Using PET-MAD-S 1.6 in UPET, we calculate the minimum optical phonon frequency of 12 crystals of space group R3m one at a time until one comes to 50 cm⁻¹, within 3 cm⁻¹.

Before starting, we gather the bulk moduli of the candidates from earlier calculations, as shown in the table below.

| candidate | bulk modulus (GPa) |
|---|---|
| TiWGeC | 146.08 |
| In5Sb3P2 | 49.33 |
| Zn3Hg2Se2S3 | 60.38 |
| Ca2AuN | 61.67 |
| CdZnS2 | 64.83 |
| Ti2Pt2SiGe | 168.34 |
| BaSrBrN | 43.05 |
| In4Sb2AsP | 50.01 |
| MgZn3HgTe5 | 42.18 |
| Al2Ga2InP5 | 75.97 |
| Al2TeC | 74.02 |
| BeSnAs2 | 61.79 |

Previous results for crystals of space group R3m point to a simple trend, in which those with a higher bulk modulus mostly also have a higher minimum optical phonon frequency. The choice of candidates follows this trend.

Ti2Pt2SiGe goes first, with a minimum optical phonon frequency of 83 cm⁻¹.

The value is too high. TiWGeC has a lower bulk modulus, namely 146.08 GPa, so it comes next, giving 96 cm⁻¹.

With TiWGeC, the result went away from the target, contrary to the rule of thumb. Clearly the bulk modulus is not the whole story, but we continue. To bring the result down, we choose Al2Ga2InP5, whose bulk modulus is lower at 75.97 GPa. The calculation gives 50 cm⁻¹.

So this is the crystal in question, and no further candidates need to be checked.